For Mg2GeO4 (P-3m1), which strain along [11-20] under uniaxial stress brings the uniaxial stress to −1.54 GPa, give or take 0.10 GPa? We find out by running rigid-ion Morse in LAMMPS 22 Jul 2025. Only the settings -1.6, -0.8, +0.8 and +1.6 % can actually be computed here.

A first run at −0.8 % comes out at −0.76 GPa. The current value is too high. From physics, more stretching needs more tensile stress, so the search moves on to −1.6 %. The result is −1.57 GPa. This lands close enough to −1.54 GPa, and we stop.